Looking for the pressure that gives BaCaTi2O6 (Pm) a lattice parameter c of 5.754 Å (within 0.010 Å). Using PET-OMat-S in UPET. The available settings are 0, 4, 8 and 12 GPa. Nothing in between can be run.

At 4 GPa the value is 5.646 Å.

0 GPa is next, because pressure usually shortens the lattice parameters and the value so far is too low. It gives 5.751 Å. The result is within the tolerance. The search is finished after two runs.